# InSnBiTe4 (single layer): finding the strain along a shortest lattice vector under uniaxial stress that gives the wanted film height

For InSnBiTe4 (single layer), which strain along a shortest lattice vector under uniaxial stress gives a film height of 10.800 Å? A result within 0.004 Å counts. We find out with PBEsol in GPAW. Keep the available settings in mind. They are 0, +1, +2 and +3 %, and nothing in between.

First run: at 0 %, we get 10.833 Å. The first run sat at one end of the settings, and the value was too high. There is nowhere to go but the other way. So the next run uses +2 %, which gives 10.777 Å. Draw a straight line through the last two results. It hits the target near +1.2 %. We run at +1 %, the closest setting we have, and get 10.797 Å. That is within the tolerance, so the search stops here.